Objective: a Fermi velocity of 5.78 ×10⁵ m/s ± 0.06 ×10⁵ m/s for HfTe2 (CdI2 type), reached by adjusting the biaxial strain in the (0001) plane. Method: rev-vdW-DF2, run in Quantum ESPRESSO 7.5. The search is confined to -3.6, -2.4, -1.2 and 0 %, since runs are possible at these settings only.

Starting at -1.2 %, the result is 4.96 ×10⁵ m/s. This is too low, and the direction is not yet known. A second run at -2.4 % gives 5.39 ×10⁵ m/s.

Fitting a straight line to the last two results puts the target near -3.5 %. A run at -3.6 %, the nearest available setting, yields 5.76 ×10⁵ m/s. The search ends here, since the result is close enough to the target. Total: three runs.

All runs from this section are given below in order of execution.

```
strain (%)  mean Fermi velocity (×10⁵ m/s)
-1.2                                  4.96
-2.4                                  5.39
-3.6                                  5.76
```